For GaIn2SbAs2 (Cm), the aim is a density of 5.41 g/cm³, within 0.01 g/cm³. The question is what biaxial strain in the (100) plane gets there, and r2SCAN calculations in VASP 6.6.1 answer it. The search is confined to -0.8, 0, +0.8 and +1.6 %, as these are the only settings at which runs can be made.

Starting at 0 %, the calculation gives 5.53 g/cm³. The result so far is too high, and physics points the way: stretching a crystal usually lowers its density. Moving accordingly to +0.8 % gives 5.47 g/cm³.

By a linear estimate from the last two runs, the target lies near +1.60 %. The run at +1.6 %, the nearest setting available, gives 5.41 g/cm³. That meets the target within the tolerance, so no further runs are needed.